For Ga2In2TeSe3 (P3m1), the biaxial strain in the (0001) plane giving a minimum direct gap of 0.824 eV, within 0.030 eV, is located through r2SCAN+D3(BJ) calculations in GPAW 26.7.0. Calculations can be set up at -2.4, -1.6, -0.8 and 0 % and at no other settings.

The first run, at 0 %, gives 0.665 eV. The opening run at the end of the available range fell short of the target. With one side excluded, -1.6 % is tried next. It gives 0.984 eV. A straight line through the last two runs reaches the target near -0.80 %. The nearest available setting, -0.8 %, gives 0.816 eV. This is close enough to 0.824 eV. The search is complete.